## Identifying a candidate with the required ionisation energy among films with (110) faces that contain selenium

This section searches 11 films with (110) faces that contain selenium for one with an ionisation energy of 3.92 eV within 0.06 eV. Each candidate's ionisation energy is calculated in turn with PBE, using GPAW. Earlier calculations give the following values of mean nearest-neighbour distance for the candidates.

| candidate | crystal structure | film | mean nearest-neighbour distance (Å) |
|---|---|---|---|
| Na2Se(110) | – | 10 Å, Na at the surface | 2.892 |
| InAgSe2(110) | I-42d | 4.4 Å | 2.558 |
| ZnSe2(110) | Pa-3 | 4.5 Å | 2.427 |
| BaSe(110) | rock salt | 14.1 Å | 3.222 |
| SiSe2(110) | I-42d | 10.0 Å | 2.249 |
| GaCuSe2(110) | I-42d | 8.1 Å | 2.394 |
| Pb2SeS(110) | P4/mmm | 9.2 Å | 2.943 |
| NaLiSe(110) | – | 10 Å, Li at the surface | 2.738 |
| GaAgSe2(110) | I-42d | 8.6 Å | 2.461 |
| MgSe(110) | rock salt | 11.7 Å | 2.628 |
| GeSe2(110) | I-42d | 6.4 Å | 2.318 |

Earlier results for films with (110) faces that contain selenium show that those with a larger mean nearest-neighbour distance mostly have a lower ionisation energy, and this guides the choice of candidates.

1. A first calculation, for GaCuSe2(110), returns 5.15 eV.
2. Since the result is above the target, Pb2SeS(110) is chosen next for its larger mean nearest-neighbour distance of 2.943 Å. Its result is 4.42 eV.
3. This is too high, so a crystal with a larger mean nearest-neighbour distance comes next: BaSe(110), whose mean nearest-neighbour distance is 3.222 Å. It gives 3.90 eV.

This crystal is therefore the one being looked for.